For Ir2Si (P6_3/mmc), the pressure is varied until the mean nearest-neighbour distance reaches 2.498 Å within 0.002 Å. Each run is a MACE-MPA-0 calculation in MACE. At present, the runs are limited to 0, 5, 10 and 20 GPa.

A first calculation at 0 GPa yields 2.522 Å.

The value so far is too high. Since pressure usually brings the atoms closer together, the next run uses 10 GPa, which gives 2.499 Å. This is within the tolerance, so the search ends here.